Among 13 crystals that contain bismuth, which one has a band gap of 2.4 eV to within 0.1 eV? I find out by calculating candidates one by one with LDA, in Quantum ESPRESSO. The structures used here had been relaxed beforehand with PBEsol, not with the method of the calculations themselves.

Known beforehand is the mean atomic mass of each candidate. It is listed here.

```
candidate,structure,mean atomic mass (u)
NaBiTeSe,P3m1,109.64
Li3BiSe3,R3c,66.67
ScAlBi2O6,R3,58.59
Ba3BiN,P6_3/mmc,127.00
CsBi2,cubic Laves,183.62
Li3BiS3,R3c,46.57
Li3BiTe3,R3c,87.51
NaBi2,cubic Laves,146.98
BiFeO3,R3c,62.56
Al4BiSbP2,Pmm2,62.58
KSn2BiO6,P4/mmm,58.15
RbBi2,cubic Laves,167.81
SiBi12O20,I23,86.54
```

I choose candidates with the help of earlier results for crystals that contain bismuth: in these, the mean atomic mass and the band gap mostly move in opposite directions, so a higher mean atomic mass points to a smaller band gap.

For CsBi2, the first candidate, the result is 0.0 eV. The result stays under the target, so the next candidate should have a lower mean atomic mass. For BiFeO3, with 62.56 u, I get 0.8 eV. That is too low, so I turn to a crystal with a lower mean atomic mass: KSn2BiO6, whose mean atomic mass is 58.15 u. It gives 1.6 eV. To bring the value up I take Li3BiS3, whose mean atomic mass of 46.57 u is lower. It yields 2.4 eV. This is the crystal I was looking for.